Among 11 crystals that contain mercury, the one with a minimum direct gap of 0.41 eV, within 0.04 eV, was sought. The minimum direct gap was calculated for one candidate at a time with PBEsol in SIESTA.

The candidates are listed below together with their formation energy, as determined in earlier calculations.

| candidate | structure | formation energy (eV/atom) |
|---|---|---|
| MgZnHg2Te4 | Pmm2 | -0.32 |
| Zn2HgTe2Se | Imm2 | -0.26 |
| Zn3HgTe4 | R3m | -0.22 |
| Li4HgP2 | R-3m | -0.51 |
| Mg2HgTe2Se | Imm2 | -0.67 |
| Zn2Hg2SnS5 | Imm2 | -0.48 |
| ZnBeHg2Te4 | Pmm2 | -0.14 |
| Cd3HgTe4 | R3m | -0.22 |
| Mg2HgS3 | P3m1 | -1.04 |
| Zn2HgS3 | P3m1 | -0.56 |
| Li4Hg2SiGeO8 | Pm | -1.86 |

In the search, use was made of the tendency, seen in earlier results for crystals that contain mercury, of a higher formation energy to go mostly with a smaller minimum direct gap.

For Li4Hg2SiGeO8, the first candidate, the calculation gave 2.03 eV. This result is too high, so a candidate with a higher formation energy was taken next: MgZnHg2Te4, with a formation energy of -0.32 eV/atom. It gave 0.47 eV. According to a linear estimate, a formation energy of about -0.26 eV/atom is required. The nearest candidate left is Zn2HgTe2Se, at -0.26 eV/atom, which gave 0.39 eV. The result matches the target of 0.41 eV, and the search among the crystals was ended.